### A wanted product of resistivity and mean free path among crystals of space group P4/nmm: search notes

Among 9 crystals of space group P4/nmm, I want the one whose product of resistivity and mean free path comes to 7.735 ×10⁻¹⁶ Ω m² within 0.400 ×10⁻¹⁶ Ω m². The product of resistivity and mean free path is calculated with PBEsol in the unnamed plane-wave code, candidate by candidate.

I collect the volume per atom of each candidate from earlier calculations in the table below.

| candidate | volume per atom (Å³) |
|---|---|
| GaAu | 17.0 |
| TiWN | 11.7 |
| NaCdSi | 22.5 |
| ZrTiSi | 17.1 |
| Cu2Ag | 13.7 |
| NiRuGe | 12.8 |
| PdSiGe | 16.0 |
| MgAu | 18.0 |
| NaZnSb | 23.8 |

Earlier results for crystals of space group P4/nmm show that those with a larger volume per atom mostly have a larger product of resistivity and mean free path. I use this to choose the next candidate.

The first crystal I calculate is NaZnSb, with a product of resistivity and mean free path of 85.203 ×10⁻¹⁶ Ω m². That is above the target. I move to a smaller volume per atom and take TiWN (11.7 Å³), which gives 7.821 ×10⁻¹⁶ Ω m². This is the crystal I was looking for, and the search ends after two runs.